For Ni3Pt (Cu3Au type), the pressure is sought at which the density comes to 12.75 g/cm³, with a tolerance of 0.02 g/cm³. Each run is a PBE calculation in VASP. Calculations are available only at 0, 2, 4, 6 and 8 GPa.

At 4 GPa, the starting point, the value is 12.87 g/cm³. It is known that pressure raises the density. Given a result that is too high, the search continued with 2 GPa, which gave 12.76 g/cm³. This satisfies the tolerance around the target 12.75 g/cm³, and the search concludes after two runs.